We look for a crystal with a Fermi velocity of 3.2 ×10⁵ m/s, allowing 0.1 ×10⁵ m/s. There are 11 candidates, all crystals that contain manganese. The calculations use PBE in GPAW 26.7.0, one candidate at a time.

Earlier calculations provide the volume per atom. The table shows it for each candidate.

| candidate | volume per atom (Å³) |
|---|---|
| MnCoNiSn (F-43m) | 13.75 |
| MnCoTe (half-Heusler) | 16.72 |
| MnCuTe2 (P-3m1) | 21.97 |
| MnO (P4_2/mmc) | 11.69 |
| Mn2ZnCu (P4/mmm) | 13.43 |
| MnZnNiSn (P4mm) | 15.02 |
| MnAl2W (P4/mmm) | 14.51 |
| MnInCu2 (Heusler) | 14.91 |
| MnNiRhSi (F-43m) | 12.67 |
| MnCoNiPb (F-43m) | 14.61 |
| MnAlNiAg (P4mm) | 13.94 |

Earlier results for crystals that contain manganese help here. In these, the Fermi velocity is mostly higher when the volume per atom is larger.

We begin with MnCoTe and get 4.3 ×10⁵ m/s. The value is too high. A smaller volume per atom should help, so we try MnAl2W (14.51 Å³). It gives 3.6 ×10⁵ m/s. A linear estimate from the last two results gives a volume per atom of about 13.25 Å³. The closest remaining candidate is Mn2ZnCu (13.43 Å³). Its result is 2.7 ×10⁵ m/s. From the last two results, a straight line points to a volume per atom near 14.03 Å³. MnAlNiAg is nearest among the rest, at 13.94 Å³. It gives 3.9 ×10⁵ m/s. Above the target. The next candidate, MnCoNiSn, has a smaller volume per atom of 13.75 Å³. It gives 3.2 ×10⁵ m/s. The result meets 3.2 ×10⁵ m/s. This is the crystal we sought, found after five runs.